### Which of the crystals that contain iridium has the wanted maximum zone-centre phonon frequency without LO shift

Using CHGNet 0.3.0 in the chgnet package, we calculate the maximum zone-centre phonon frequency without LO shift of 12 crystals that contain iridium one at a time until one lies within 20.0 cm⁻¹ of 614.7 cm⁻¹. Earlier calculations give the volume per atom for every candidate. These values are collected in the following table.

| candidate | structure | volume per atom (Å³) |
|---|---|---|
| IrRu | WC type | 14.203 |
| TiIr2WO8 | Pm | 11.233 |
| TaIr2RuO8 | Cmm2 | 11.265 |
| NbVIr2O8 | Immm | 11.345 |
| TaIrO4 | Cmmm | 11.634 |
| VIr3O6 | R3 | 10.933 |
| IrSi | P2_13 | 13.581 |
| IrMo3 | Pm-3n | 15.474 |
| FeIr3 | Cu3Au type | 13.719 |
| V3Ir | Pm-3n | 13.685 |
| IrSn | NiAs type | 20.006 |
| Sr3FeIrO6 | R-3c | 13.993 |

Earlier results for crystals that contain iridium suggest a rule. Those with a larger volume per atom mostly show a lower maximum zone-centre phonon frequency without LO shift, and this steers the choice.

We start with VIr3O6 and obtain a maximum zone-centre phonon frequency without LO shift of 662.3 cm⁻¹. The value is too high. NbVIr2O8, with a larger volume per atom of 11.345 Å³, comes next and gives 639.4 cm⁻¹. This is too high, so the next candidate has a larger volume per atom: TaIrO4, with 11.634 Å³. It gives 612.0 cm⁻¹. This crystal is the one that was looked for, and the search ends.